The question is at which strain along [111] under uniaxial stress the Fermi velocity of Rh (fcc) reaches 6.071 ×10⁵ m/s, within 0.020 ×10⁵ m/s. Calculations with PBEsol in SIESTA 5.4.2 provide the answer. Calculations are available only at -1.2, 0, +1.2 and +2.4 %, so the search is confined to these settings.

The first calculation, at 0 %, gives 6.123 ×10⁵ m/s. Since the value exceeds the target and one run gives no indication of direction, the next calculation is placed at +2.4 %, yielding 5.898 ×10⁵ m/s. The target lies between the results at 0 % and +2.4 %, so the next calculation is made at +1.2 %, between them. It gives 6.025 ×10⁵ m/s. Although the target of 6.071 ×10⁵ m/s lies between the values obtained at the neighbouring settings 0 % and +1.2 %, neither value is within the tolerance, so the search found no setting. The nearest result, 6.025 ×10⁵ m/s, belongs to +1.2 %, and interpolating along a straight line gives about +0.6 % as the point where the target would be reached.